Question for this entry: which of the 15 crystals of space group P-6m2 reaches a density of 3.05 g/cm³ (within 0.40 g/cm³)? Each candidate gets its own PBE calculation in VASP.

For each candidate I already have the mean atomic mass:

```
candidate  mean atomic mass (u)
SiC5                       14.7
Si4PI                      45.0
Hf2C                      123.0
CrCN                       26.0
Dy3GaS2                   103.6
GaAsSe3                    76.3
LiBe4                       8.6
ZrGa2S2                    59.0
NbRu3C                     81.6
Mg2Si3N                    24.5
V2SiN2                     31.6
ScInTeSe                   91.6
Sc5S                       42.8
ZrTa3N4                    86.3
Zr2BeMo3                   79.9
```

I go by a trend among crystals of space group P-6m2: a higher mean atomic mass usually comes with a higher density.

1. For Hf2C, the first candidate, the result is 12.20 g/cm³.
2. Too high. I moved to CrCN, whose mean atomic mass is lower (26.0 u), and got 4.96 g/cm³.
3. To bring the value down I chose LiBe4, whose mean atomic mass of 8.6 u is lower. Its result is 1.00 g/cm³.
4. The last two results point, along a straight line, to a mean atomic mass near 17.6 u. I ran SiC5, whose mean atomic mass is 14.7 u, and got 3.33 g/cm³.

Close enough to 3.05 g/cm³. This is the one.